## A search over the strain along [1-100] under uniaxial stress for a desired density in Lu4ScAl2GaO12 (R3)

At which strain along [1-100] under uniaxial stress does the density of Lu4ScAl2GaO12 (R3) come to 7.47 g/cm³, within a tolerance of 0.01 g/cm³? Calculations with SevenNet-0, carried out in SevenNet 0.13.0, are used to answer this. Runs were possible at -1.2, 0, +1.2 and +2.4 % only, and the discussion below is confined to these settings.

A first run is made at 0 %, yielding 7.53 g/cm³.

At +1.2 %, the calculation gives 7.50 g/cm³. This setting was selected because the preceding value was too high and because stretching a crystal usually lowers its density.

The straight line defined by the last two results crosses the target at roughly +2.4 %. The run at +2.4 %, the nearest setting, gives 7.47 g/cm³.

The target is reached at +2.4 %, with a value of 7.47 g/cm³, after three runs.